# Tuning the maximum atomic spin moment of MnFeCoNi (Pmm2) by biaxial strain in the (001) plane

I want the biaxial strain in the (001) plane at which the maximum atomic spin moment of MnFeCoNi (Pmm2) reaches 2.153 μB, within 0.005 μB. I calculate it with PBEsol in VASP 6.6.1. I can only run the calculation at -1.6, -0.8, 0, +0.8 and +1.6 %.

I begin with −1.6 % and get 2.067 μB. I started at one end of the available settings and the value was too low. Every remaining setting lies on one side. With 0 % the value is 2.126 μB. From a straight line through the last two runs: about +0.73 %. Next run at +0.8 %, the closest I can use. Result: 2.151 μB. This result is within the tolerance, so no further runs are needed.